Target: a density of 12.40 g/cm³ within 0.30 g/cm³, among 14 crystals of space group P3m1. Each candidate is calculated in turn with PET-MAD-S 1.6 in UPET 0.3.1. The mean atomic mass of each candidate is already known:

```
candidate	mean atomic mass (u)
Au3PtSn2Bi2	180.17
Zn4Se3S	66.31
LuZnAgP2	82.03
Ti3NbAl2N2	39.81
TaWSiC	101.22
Ca2PCl	36.65
CoPtRuSi6	58.18
NaPdPtSb	111.56
CdHg2S3	101.63
ZnCd2S3	64.40
AlGaInAs3	72.72
Ga4As3N	64.71
Ta2WCN2	97.63
AlIn2As2N	70.08
```

In earlier results for crystals of space group P3m1, the density is mostly higher where the mean atomic mass is higher. Candidates are chosen accordingly. Starting with NaPdPtSb gives 9.00 g/cm³. Too low, hence a higher mean atomic mass. Au3PtSn2Bi2, at 180.17 u, gives 12.58 g/cm³. The value falls inside the tolerance, so the search stops with this crystal.